## Selecting by density among crystals of space group Pmm2

Among 12 crystals of space group Pmm2, I wanted to find one with a density of 19.6 g/cm³, allowing 0.5 g/cm³. Rather than calculating all of them, I computed the density with MACE-MPA-0 in MACE for one candidate after another. I list here the mean atomic mass of the candidates, a quantity already available for all of them.

| candidate | mean atomic mass (u) |
|---|---|
| Na2HgGeO4 | 47.9 |
| Al3InAs2P2 | 50.9 |
| Al3Ir | 68.3 |
| MnFe2Ni5Pd4 | 73.8 |
| Mo2AsP | 74.4 |
| VGe2Sn | 78.7 |
| AlAg6As | 93.6 |
| Ir8SiGe3 | 148.6 |
| MgCdSnO3 | 50.6 |
| CoNiPd2 | 82.6 |
| SrHgPCl | 88.7 |
| TaPtIrW | 188.0 |

My choice is guided by earlier results for crystals of space group Pmm2, in which those with a higher mean atomic mass mostly also show a higher density.

The search starts with Na2HgGeO4. Its density is 6.4 g/cm³.

This is too low, so I turned to a crystal with a higher mean atomic mass: Ir8SiGe3, whose mean atomic mass is 148.6 u. It gives 17.1 g/cm³.

A linear estimate from the last two results places the target near a mean atomic mass of 172.1 u. The closest remaining candidate is TaPtIrW (188.0 u), which gives 19.9 g/cm³.

This crystal is the one sought, and three runs were enough to find it.